Among 9 crystals of three elements, a crystal with a shortest interatomic distance of 2.90 Å (tolerance 0.04 Å) was sought. Each candidate was calculated in turn with r2SCAN in the unnamed plane-wave code.

The table below gives the known mean atomic mass for every candidate.

```
candidate                   mean atomic mass (u)
CsVO3 (cubic perovskite)                      46
K2PtH6 (Fm-3m)                                31
CuInS2 (chalcopyrite)                         61
TlRhO2 (R-3m)                                 85
CsSnBr3 (cubic perovskite)                    98
KNbO3 (cubic perovskite)                      36
PbZrO3 (Amm2)                                 69
CsGeBr3 (cubic perovskite)                    89
CsSnI3 (cubic perovskite)                    126
```

Among crystals of three elements, earlier data showed mean atomic mass and shortest interatomic distance mostly rising together: a higher mean atomic mass usually meant a larger shortest interatomic distance. Candidates were picked accordingly. The search started with PbZrO3, which gave 2.02 Å. The value was below the target. CsSnI3 followed, with a higher mean atomic mass of 126 u, and yielded 3.11 Å. To bring the value down, a lower mean atomic mass was needed. CsSnBr3, at 98 u, was calculated and returned 2.91 Å. This crystal matched the requirement, and the search ended after three runs.